Here is how I searched 14 crystals that contain nitrogen for a band gap of 0.48 eV, within 0.07 eV. The runs used BLYP in Quantum ESPRESSO 7.5, one candidate at a time. Before these runs, the structures were relaxed with a different method, PBE.

The table lists the mean atomic mass of each candidate. These values were known beforehand.

```json
[
  {"candidate": "GaN", "structure": "zinc blende", "mean atomic mass (u)": 41.87},
  {"candidate": "Y2ScInN4", "structure": "I4/mmm", "mean atomic mass (u)": 49.20},
  {"candidate": "YAlN2", "structure": "I4_1/amd", "mean atomic mass (u)": 35.98},
  {"candidate": "Zr2HfVN4", "structure": "P4mm", "mean atomic mass (u)": 58.49},
  {"candidate": "Sc3In3B2N8", "structure": "P3m1", "mean atomic mass (u)": 38.31},
  {"candidate": "Hf3Ti5N8", "structure": "P4/mmm", "mean atomic mass (u)": 55.43},
  {"candidate": "Ta7WCN5", "structure": "Amm2", "mean atomic mass (u)": 109.47},
  {"candidate": "Zr2HfTaN4", "structure": "P4mm", "mean atomic mass (u)": 74.74},
  {"candidate": "Zr2HfCrN4", "structure": "P4mm", "mean atomic mass (u)": 58.62},
  {"candidate": "ScAlGaN3", "structure": "Imm2", "mean atomic mass (u)": 30.61},
  {"candidate": "Zr2HfTiN4", "structure": "P4mm", "mean atomic mass (u)": 58.10},
  {"candidate": "Al2InN3", "structure": "P3m1", "mean atomic mass (u)": 35.13},
  {"candidate": "YInN2", "structure": "I4_1/amd", "mean atomic mass (u)": 57.94},
  {"candidate": "InAlN2", "structure": "Pmc2_1", "mean atomic mass (u)": 42.45}
]
```

The choice follows a trend seen for crystals that contain nitrogen: where the mean atomic mass is higher, the band gap is mostly smaller.

First up was Zr2HfTiN4. The result was 0.00 eV. The result was below the target. So I went to a lower mean atomic mass and chose InAlN2 (42.45 u). That gave 1.40 eV. A straight line through the two latest results hits the target at a mean atomic mass of about 52.73 u. The best match left is Hf3Ti5N8, at 55.43 u, and it gave 0.00 eV. A linear estimate from the last two results points to a mean atomic mass near 50.98 u. The closest remaining candidate is Y2ScInN4 (49.20 u). The result was 0.48 eV. That matches 0.48 eV within the tolerance. This is the one. It took four runs.